The formation energy across crystals that contain zirconium and the search for a desired value

There are 11 crystals that contain zirconium to choose from, and the aim is a formation energy of -0.48 eV/atom, within 0.10 eV/atom. Each candidate's formation energy is computed separately at the PBEsol level in VASP 6.6.1.

The table below lists the mean nearest-neighbour distance of each candidate, taken from calculations carried out previously.

| candidate | structure | mean nearest-neighbour distance (Å) |
|---|---|---|
| LuY3Zr4Hf8 | P-6m2 | 3.125 |
| ZrHfV2Si4 | Pmm2 | 2.528 |
| ZrHfNb2O8 | Pm | 2.065 |
| ZrAs | wurtzite | 2.606 |
| Zr4HfV2N7 | Cm | 2.147 |
| ZrHfSi2Se8 | C222 | 2.471 |
| ZrNi3 | Cu3Au type | 2.614 |
| ZrHfSiC | R3m | 2.402 |
| SrZrTiPbO6 | F-43m | 2.141 |
| ZrRuN2 | R-3m | 2.174 |
| Zr3Cu2Pd2Si2 | Amm2 | 2.520 |

Earlier results for crystals that contain zirconium show that those with a larger mean nearest-neighbour distance mostly have a higher formation energy, and this guides the choice of candidate.

The calculation for ZrAs, the first candidate, yields -0.34 eV/atom. The value lies above the target, and ZrHfV2Si4, whose mean nearest-neighbour distance of 2.528 Å is smaller, is tried next. The result is -0.51 eV/atom. This is the crystal that was sought, and the search ends after two runs.